# Locating a target value of band gap among crystals that contain zinc

The aim of this search is to identify, among 9 crystals that contain zinc, one whose band gap equals 3.144 eV to within 0.070 eV. Each candidate was calculated individually with GPAW at the HSE06@PBE level. The structures employed here were taken from earlier relaxations performed with PBEsol.

For all candidates, the mean atomic mass is available beforehand, as listed below.

```
candidate	mean atomic mass (u)
CaZnSO (Pmm2)	38.38
Mg3Zn4CdO8 (Pm)	35.93
Zn2TeSe (Pmc2_1)	84.33
NaLaZn3CdP4 (Pm)	59.43
ZnSnO3 (R-3)	46.42
ZnCdSi2O6 (Cm)	33.00
Zn6Te2SeS3 (Pmm2)	68.55
MgZn5Te3S3 (P3m1)	69.18
Zn2CdHgS4 (P1)	71.50
```

Among crystals that contain zinc, a higher mean atomic mass has in earlier results mostly gone with a smaller band gap. The selection of candidates was guided accordingly. We began with Zn2TeSe, obtaining a band gap of 2.024 eV. The value lies below the target. The next candidate, NaLaZn3CdP4, has a lower mean atomic mass of 59.43 u and yields 1.151 eV. The calculation for NaLaZn3CdP4 runs counter to the rule of thumb, indicating that factors other than the mean atomic mass also play a role. As the result falls short of the target, we turned to ZnCdSi2O6, whose mean atomic mass is lower (33.00 u). The calculated value is 3.159 eV. This crystal meets the requirement, and no further candidates were examined.